Goal: the share of Ta replaced by Ti that brings the density of states near the Fermi level of Ta (bcc) to 2.32 states/eV per atom, within 0.05 states/eV per atom. Each run is a calculation with PBE in VASP. Runs are possible only at the following settings: 0, 25, 50, 75 and 100 %.

Starting at 50 %, the calculation gives 1.83 states/eV per atom. That is too low. With one run it is not yet clear which way to go, so a second run is made at 25 %. It gives 1.60 states/eV per atom. The value moved away from the target, so I try 100 % in the opposite direction and get 2.29 states/eV per atom. With 2.29 states/eV per atom at 100 %, the target of 2.32 states/eV per atom is met. The search used three runs.